**Screening single layers that contain iodine by energy above the bulk**

We search 10 single layers that contain iodine for an energy above the bulk of 0.179 J/m², with a tolerance of 0.040 J/m². Candidates are calculated one by one using PBE+D3(BJ) in the unnamed plane-wave code.

Previous calculations provide the mean nearest-neighbour distance of each candidate. The table lists them.

```
candidate,mean nearest-neighbour distance (Å)
Y2GeI2,2.981
CaPb3I8,3.181
LaBiI2O2,2.726
WPI,2.563
MoPI,2.555
As4P3I3,2.456
CrI3,2.715
CaCdI4,3.041
Hg2AsI,2.693
KYI2F2,2.638
```

For single layers that contain iodine, earlier results link a larger mean nearest-neighbour distance to a lower energy above the bulk in most cases. The choice of candidates follows this rule.

We start with WPI and obtain an energy above the bulk of 1.301 J/m².

We need a lower value and therefore a larger mean nearest-neighbour distance. The next candidate, CaPb3I8 (3.181 Å), yields 0.197 J/m².

This crystal is the one that was looked for, and the search ends.